Which of 12 crystals that contain yttrium has a band gap of 4.59 eV, within 0.10 eV, is determined by calculating the band gap of one candidate at a time with PBE in CP2K 2026.2. Values of formation energy for the candidates, as obtained in earlier calculations, are collected below.

\begin{tabular}{lrr}
\hline
candidate & structure & formation energy (eV/atom) \\
\hline
YAl3O6 & Pm & -3.022 \\
LaYBr3Cl3 & P-6 & -2.238 \\
BaYCu2O5 & P4/mmm & -1.880 \\
Y2AgGe2 & P4/mbm & -0.741 \\
La2YAlO6 & Pm & -3.220 \\
Y2Sc2AlN5 & I4/mmm & -1.587 \\
Y3AlO6 & R3 & -3.338 \\
Y2TeSe2 & I-4m2 & -1.529 \\
Li2YInO4 & I-4m2 & -2.294 \\
YAs & rock salt & -1.597 \\
YScGa4N6 & Cm & -0.848 \\
YNiC2 & Amm2 & -0.396 \\
\hline
\end{tabular}

Earlier results for crystals that contain yttrium show that those with a higher formation energy mostly have a smaller band gap. This guides the choice of candidates.

Y2Sc2AlN5 is calculated first. Its band gap is 0.20 eV.

This is below the target, so a crystal with a lower formation energy is taken next: Y3AlO6, with a formation energy of -3.338 eV/atom. It gives 4.63 eV.

This lies within the tolerance, which identifies this crystal as the one sought.